For Si2GeC (P6_3mc), we search for the biaxial strain in the (0001) plane that gives a density of 3.66 g/cm³, within 0.01 g/cm³, using PBE as implemented in GPAW. We compute this quantity only at 0, +1.5, +3 and +4.5 %.

A first calculation at 0 % gives 3.75 g/cm³. With the current value too high, we turn to +3 %, because stretching a crystal usually lowers its density. This run yields 3.57 g/cm³. Drawing a straight line through the two latest results places the target at about +1.5 %. At the nearest setting, +1.5 %, we find 3.66 g/cm³. This run satisfies the tolerance and completes the search.